## Determination of the biaxial strain in the (11-20) plane that gives AlGaIn2N4 (P3m1) a specified minimum direct gap

The question considered here is the biaxial strain in the (11-20) plane at which AlGaIn2N4 (P3m1) attains a minimum direct gap of 0.54 eV, with a tolerance of 0.01 eV. Calculations with PBE, carried out in VASP 6.6.1, are used to answer it. Calculations are available only at 0, +0.5, +1 and +1.5 %.

The first run, at +1.5 %, gives 0.34 eV.
A value that is too low at the very edge of the range leaves only one direction open. Accordingly, +0.5 % is tried next, with a result of 0.47 eV.
A straight line through the last two runs reaches the target at about -0.04 %. The nearest available setting lies at 0 %, where the result is 0.53 eV.
The result meets the target of 0.54 eV within the tolerance, so the search stops after three runs.